**Matching a target Young's modulus within crystals of two elements**

Which of 10 crystals of two elements has a Young's modulus of 22.60 GPa, within 4.00 GPa? Runs with LDA in SIESTA test one candidate at a time.

For each candidate, earlier calculations provide the volume per atom. These values are listed below.

| candidate | volume per atom (Å³) |
|---|---|
| CaLi2 (cubic Laves) | 25.20 |
| SrSi2 (R-3m) | 23.02 |
| NbS2 (R3m) | 18.01 |
| HfRu (CsCl type) | 16.06 |
| SnS (WC type) | 23.17 |
| HgS (wurtzite) | 24.23 |
| GaS (P6_3/mmc) | 20.75 |
| IrSi2 (fluorite) | 15.05 |
| HfS2 (Pa-3) | 19.55 |
| ZrGe (rock salt) | 19.47 |

The choice uses a trend seen before in crystals of two elements. Crystals of this kind with a larger volume per atom mostly have a lower Young's modulus.

First candidate: HfRu. Its Young's modulus comes out at 281.16 GPa. Above the target. Next candidate: CaLi2, with a larger volume per atom of 25.20 Å³. Result: 21.20 GPa. This crystal meets the target. The search is complete.